Using GPAW with PBEsol, we search for the biaxial strain in the (0001) plane at which the density of SiGe3O8 (R-3) equals 6.05 g/cm³ to within 0.02 g/cm³. Keep in mind that runs are possible at -1.2, 0, +1.2 and +2.4 % and at no other settings.

We start with +2.4 % and obtain 5.95 g/cm³. We know that stretching a crystal usually lowers its density. With the current value too low, this points to +1.2 % as the next setting, and the run there gives 6.05 g/cm³. This value is close enough to the target, so the search is finished.